Goal: find which of 9 films that contain phosphorus has an ionisation energy of 5.456 eV, within 0.070 eV. The ionisation energy is calculated for one candidate at a time with PBE in GPAW. Band gap of each candidate, from earlier calculations:

\begin{tabular}{lrrr}
\hline
candidate & crystal structure & film & band gap (eV) \\
\hline
Na3P(0001) & P6\_3/mmc & 13.3 Å & 0.5 \\
GaAlP2(11-20) & P3m1 & 5.8 Å & 1.2 \\
B2SbP(11-20) & P3m1 & 6.9 Å & 0.5 \\
GaInP2(11-20) & R3m & 4.1 Å & 2.0 \\
AlIn4P5(100) & Imm2 & 6.2 Å & 0.8 \\
Ga4AsP2N(100) & – & 8 Å, N at the surface & 1.4 \\
AlInSbP(11-20) & P3m1 & 8.6 Å & 1.2 \\
Al4Bi2SbP(11-20) & P3m1 & 6.5 Å & 0.3 \\
SrCuP(11-20) & P6\_3/mmc & 6.2 Å & 0.4 \\
\hline
\end{tabular}

Earlier results for films that contain phosphorus show that those with a larger band gap mostly have a higher ionisation energy. This guides the choice. A first calculation for SrCuP(11-20) gives 3.713 eV. Since the value is too low, Ga4AsP2N(100) is tried next for its larger band gap of 1.4 eV. It gives 5.362 eV. That is below the target, so the next candidate should have a larger band gap: GaInP2(11-20), whose band gap is 2.0 eV. It gives 5.465 eV. Found after three runs: this crystal is within the tolerance of the target value.